## Selecting crystals of space group P6_3/mmc that contain silicon by elastic constant C13

The task is to identify which of 9 crystals of space group P6_3/mmc that contain silicon has an elastic constant C13 within 2.00 GPa of 62.28 GPa, calculating the elastic constant C13 with PET-MAD-S 1.6 in UPET for one candidate at a time. Earlier calculations already provide the formation energy for each candidate. These values are:

| candidate | formation energy (eV/atom) |
|---|---|
| MgHfSi | -0.24 |
| Ti3AlSi2 | -0.31 |
| Zr4SiC3 | -0.98 |
| Hf4SiC3 | -1.02 |
| Ti4SiC3 | -0.99 |
| Ti3SiGe2 | -0.50 |
| Ti2SiN | -1.33 |
| Zr2RuSi | -0.35 |
| NaCuSi | 0.13 |

Earlier results show a trend for crystals of space group P6_3/mmc that contain silicon. Those whose formation energy is higher mostly have a lower elastic constant C13, and this guides the selection.

The search begins with Ti4SiC3, which gives 112.80 GPa. The result exceeds the target. Moving to a higher formation energy, we take Zr2RuSi (-0.35 eV/atom), which gives 118.76 GPa. For Zr2RuSi, the rule of thumb fails: the result moved away from the target. The formation energy alone does not settle the matter, so the search goes on. Since the value is above the target, the next candidate has a higher formation energy: MgHfSi at -0.24 eV/atom, giving 61.76 GPa. This is the crystal the search was looking for.